A lattice parameter a of 5.9513 Å is wanted, within 0.0300 Å. The candidates are 8 crystals with the rock-salt structure. Each is calculated in turn, with WC in SIESTA 5.4.2. The candidates are listed below, with their known mean atomic mass.

| candidate | mean atomic mass (u) |
|---|---|
| CdSe | 95.7 |
| CdS | 72.2 |
| ScP | 38.0 |
| LuS | 103.5 |
| HgTe | 164.1 |
| CdO | 64.2 |
| CdTe | 120.0 |
| KH | 20.1 |

Among crystals with the rock-salt structure, a higher mean atomic mass has mostly been found together with a larger lattice parameter a. The choice of candidates is guided by this. The search begins with LuS. It gives 5.3210 Å. The result is too low. A higher mean atomic mass is therefore sought. HgTe is chosen (164.1 u), and it gives 5.9561 Å. With HgTe, the target is reached: 5.9561 Å. The search is complete after two runs.